**A target density among crystals of three elements**

This section searches 12 crystals of three elements for a density of 3.0 g/cm³, with a tolerance of 0.2 g/cm³. The calculations use PET-MAD-S 1.6 in UPET 0.3.1 and proceed candidate by candidate. We know the mean atomic mass of all candidates beforehand. It is given in the table.

| candidate | mean atomic mass (u) |
|---|---|
| LiBF4 (P-43m) | 15.6 |
| ZnPtAs2 (R3m) | 102.6 |
| Ag2ClF (R-3m) | 67.5 |
| ZnCd3Te4 (Cm) | 114.1 |
| Sb2Te2Se (P2_1/m) | 115.5 |
| KYF4 (R-3m) | 34.0 |
| Cd6TeS5 (C2) | 80.2 |
| GeSnC4 (P3m1) | 39.9 |
| LiIn2Ge (Heusler) | 77.3 |
| Ti5WC3 (Cm) | 51.0 |
| TaBiSe4 (I4_1/a) | 117.6 |
| NaMgF3 (cubic perovskite) | 20.9 |

For crystals of three elements, previous results link the two properties. A higher mean atomic mass usually comes with a higher density. This guides the choice.

We begin with Sb2Te2Se, which gives 5.9 g/cm³.

Since the value is too high, the next candidate should have a lower mean atomic mass. For Ti5WC3 (51.0 u), the result is 6.5 g/cm³.

Against the rule of thumb, Ti5WC3 lies further from the target than before. The mean atomic mass is therefore not the only influence. The search goes on. Since the value is too high, the next candidate should have a lower mean atomic mass. For LiBF4 (15.6 u), the result is 2.7 g/cm³.

A straight line through the last two results puts the target at a mean atomic mass of about 18.4 u. Among the remaining candidates, NaMgF3 comes nearest with 20.9 u, and it gives 3.0 g/cm³.

The tolerance is satisfied. The search ends with this crystal.